### YAlO3 (P3m1): setting the minimum direct gap by pressure

The question is which pressure brings the minimum direct gap of YAlO3 (P3m1) to 3.380 eV, within 0.020 eV. Calculations with vdW-DF-cx in SIESTA answer it. Runs are possible only at 0, 2, 4 and 6 GPa.

At 2 GPa, the first result is 3.163 eV. The value falls short of the target. One run cannot show which way to go. A second run at 4 GPa gives 3.277 eV. A straight line through the last two results points to roughly 5.8 GPa. The next run uses 6 GPa, the nearest setting. It yields 3.387 eV. This meets the target of 3.380 eV within the tolerance. The search stops after three runs.